Finding the strain along [100] under uniaxial stress that gives SiGeO4 (Cmmm) a target mean nearest-neighbour distance

Here we search for the strain along [100] under uniaxial stress that brings the mean nearest-neighbour distance of SiGeO4 (Cmmm) to 1.8022 Å within 0.0010 Å, using PET-OMAD-S in UPET. The available settings are -1.6, -0.8, 0, +0.8 and +1.6 %, and no others can be used for a run.

At 0 %, the starting point, the result is 1.8084 Å. The current value is too high, and since stretching a crystal usually moves its atoms apart, we choose -1.6 % for the next run. It yields 1.7952 Å. The linear estimate from the two latest results is about -0.75 %. The closest setting to that is -0.8 %, which gives 1.8020 Å. This matches the target of 1.8022 Å within the tolerance, so the search stops after three runs.

Here are the runs from this section once more, in the order in which they were done.

\begin{tabular}{lr}
\hline
strain (\%) & mean nearest-neighbour distance (Å) \\
\hline
0 & 1.8084 \\
-1.6 & 1.7952 \\
-0.8 & 1.8020 \\
\hline
\end{tabular}